Goal: a bulk modulus of 165.3 GPa, within 2.0 GPa, among 12 crystals that contain zinc. Candidates are calculated singly with PET-MAD-S 1.6 in UPET. Earlier calculations give the volume per atom of each candidate:

```
candidate     structure  volume per atom (Å³)
Zn3Hg3Te5Se        P31m                  30.9
Zn3Cd2PbSe6          Cm                  26.1
Li4Zn4SbP3        P-43m                  16.8
ZnCdPF            P-6m2                  18.5
TiZnSeC            Pmm2                  17.3
Zn2Cd4Te3Se3         Cm                  29.7
Zn3HgTe3Se           Cm                  28.7
Zn4CdTe2S3          R3m                  24.2
K2ZnCdSb2         P-6m2                  32.8
MgZn4SeS4           R3m                  20.8
ZnCu2SnSe2S2        P-4                  21.5
Zn4SiGeSn2N8         P1                  12.1
```

Guide for the search: in earlier results for crystals that contain zinc, a larger volume per atom mostly came with a lower bulk modulus.

Starting with Zn3Cd2PbSe6, the bulk modulus comes out as 42.9 GPa. The result is too low. With a smaller volume per atom of 12.1 Å³, Zn4SiGeSn2N8 is next and gives 165.9 GPa. That meets the tolerance. The search ends here after two runs.